Search among 14 crystals that contain gallium for a formation energy of -1.508 eV/atom within 0.060 eV/atom, calculating one candidate at a time with PBEsol in VASP.

From earlier calculations, the candidates have the following volumes per atom.

| candidate | structure | volume per atom (Å³) |
|---|---|---|
| Ga2B2SbAsN2 | Pm | 13.6 |
| CsGaMo2O6 | P4/mmm | 13.4 |
| Ta3Ga2 | P4/mbm | 16.2 |
| GaAlSb2 | I-42d | 29.0 |
| AlGa2Au3O6 | C2/m | 11.7 |
| YGaO3 | cubic perovskite | 10.9 |
| Ga2BiSe4 | P4/nnc | 26.6 |
| Al3GaCd2Se8 | C2 | 25.3 |
| ZnGa2SnN4 | Pm | 12.4 |
| Zn3Ga2Ag3 | Amm2 | 15.5 |
| Al4GaSb5 | R3m | 29.2 |
| LiGaPd2 | Heusler | 13.3 |
| Ga2Tl2TeSe2S | Fmm2 | 25.9 |
| GaInAs2 | Aem2 | 25.3 |

For crystals that contain gallium, earlier results link a larger volume per atom mostly to a higher formation energy, which guides the next choice.

Ta3Ga2 first: -0.321 eV/atom. The result is too high, so AlGa2Au3O6 follows, its volume per atom smaller at 11.7 Å³. Result -1.488 eV/atom. It is within tolerance, so this is the crystal sought.